Calculations with PET-MAD-S 1.6, performed in UPET 0.3.1, are used to determine the share of N replaced by As at which the shear modulus of GaN (wurtzite) equals 41.4 GPa to within 3.0 GPa. Within this study, a crystal can be evaluated at 0, 16.7, 66.7, 83.3 and 100 % only.

A first calculation is made at 66.7 % and returns 55.5 GPa. The value is too high. Since one run alone does not indicate the direction, a further calculation is performed at 100 %. It yields 40.2 GPa. The target is reached at 100 %, where the calculated value is 40.2 GPa.